I looked for the biaxial strain in the (0001) plane at which FePdSi4 (R-3m) has a density of 5.53 g/cm³, allowing 0.01 g/cm³ either way, using PET-OMAD-S in UPET. The calculations can only be carried out at -2.25, -1.5, -0.75 and 0 %, so the answer is limited to these settings.

The calculation at 0 %, the first of the series, gave 5.42 g/cm³. It is known that stretching a crystal usually lowers its density. As the value was too low, the next run used −0.75 %, and the result was 5.45 g/cm³. A linear estimate based on the last two runs gives about −2.75 %, so I took the nearest available setting, −2.25 %. It gave 5.53 g/cm³. As this is within the tolerance, no further runs were needed. The search took three runs in total.